**Searching crystals of space group Fm-3m for a given volume per atom**

The search covers 15 crystals of space group Fm-3m. Goal: a volume per atom of 49.188 Å³, within 0.900 Å³. Each candidate is run separately with PBE in CP2K.

The mean atomic mass is already known for every candidate:

| candidate | mean atomic mass (u) |
|---|---|
| ScNbPb2O6 | 64.83 |
| WMoO6 | 46.97 |
| Cs2SrPbF6 | 67.46 |
| GaFe3 | 59.31 |
| Cs2SnI6 | 127.33 |
| WPb3S6 | 99.78 |
| BaCaSn2O6 | 51.08 |
| BaSrMn2O6 | 43.08 |
| Li3Pt | 53.98 |
| ScTaGe2O6 | 46.72 |
| HfTiPb2O6 | 73.68 |
| AlRe3 | 146.40 |
| Cs2TaCl6 | 73.27 |
| Ca2SbPO6 | 32.89 |
| K2LuAgCl6 | 57.37 |

For crystals of space group Fm-3m, a higher mean atomic mass has mostly come with a larger volume per atom in earlier results, and the choice uses this.

First up: K2LuAgCl6. Result: 30.029 Å³. Too low. A crystal with a higher mean atomic mass comes next: Cs2SnI6, at 127.33 u. It gives 48.917 Å³. With this result, the crystal sought is identified.